The search covers 16 crystals that contain mercury and seeks a density of 6.767 g/cm³, within 0.070 g/cm³. The density of each candidate is calculated separately with PET-OMat-S+D3(BJ) in UPET 0.3.1.

The table below lists each candidate together with its mean atomic mass, which is known beforehand.

| candidate | structure | mean atomic mass (u) |
|---|---|---|
| Cu2HgSiTe4 | Ama2 | 108 |
| CdHg2Te3 | Imm2 | 149 |
| HgPb3Se4 | Pm | 142 |
| Cd3Hg3Te4S2 | Pm | 126 |
| Zn2BeHgTe2Se2 | Pmm2 | 94 |
| ZnHg3Se4 | Cm | 123 |
| CdHgAsBr | R3m | 117 |
| Cd3HgSe4 | Pm | 107 |
| Zn2HgTe2Se | I-4m2 | 111 |
| Hg2SeS | P3m1 | 128 |
| ZnHg2SeS2 | P3m1 | 102 |
| Hg2SeS | P-4m2 | 128 |
| ZnHgSeS | P3m1 | 94 |
| HgZnTe2 | R3m | 130 |
| CdCu4HgSi2Se8 | Pm | 78 |
| CdHgCl4 | C2/m | 76 |

Within crystals that contain mercury, earlier results link a higher mean atomic mass to a higher density in most cases. The candidates are chosen accordingly.

The calculation for Hg2SeS (P3m1), taken first, yields 7.678 g/cm³. Too high a value calls for a lower mean atomic mass, so ZnHg2SeS2 (102 u) follows. It gives 6.816 g/cm³. The crystal therefore meets the requirement, and no further candidate is examined.